Which of 8 films with (110) faces has a surface energy of 0.443 J/m², within 0.010 J/m²? Calculations in the chgnet package with CHGNet 0.3.0+D3(BJ) answer this, one candidate after another.

The table below gives the mean nearest-neighbour distance for each candidate. These values come from earlier calculations.

```
candidate      crystal structure    film  mean nearest-neighbour distance (Å)
Sc2Si2O7(110)               C2/m  10.1 Å                                1.714
LiAgTe(110)         half-Heusler   6.9 Å                                2.753
TaBiO4(110)             I4_1/amd  10.6 Å                                1.932
MgSiAs2(110)               I-42d  10.5 Å                                2.383
GaP(110)             zinc blende   3.8 Å                                2.330
AlSb(110)            zinc blende   8.7 Å                                2.619
BeSe(110)            zinc blende   3.6 Å                                2.103
ZnSe(110)            zinc blende  11.9 Å                                2.428
```

Earlier results for films with (110) faces help here. In them, mean nearest-neighbour distance and surface energy mostly move in opposite directions. The choice of candidate follows from this.

First, TaBiO4(110) is calculated. Its surface energy is 0.757 J/m². This is above the target. A larger mean nearest-neighbour distance should help. AlSb(110) has a mean nearest-neighbour distance of 2.619 Å, and its result is 0.530 J/m². The value is too high. We therefore choose a crystal with a larger mean nearest-neighbour distance. That crystal is LiAgTe(110), with 2.753 Å. It gives 0.449 J/m². This value is close enough to 0.443 J/m². The search is complete after three runs.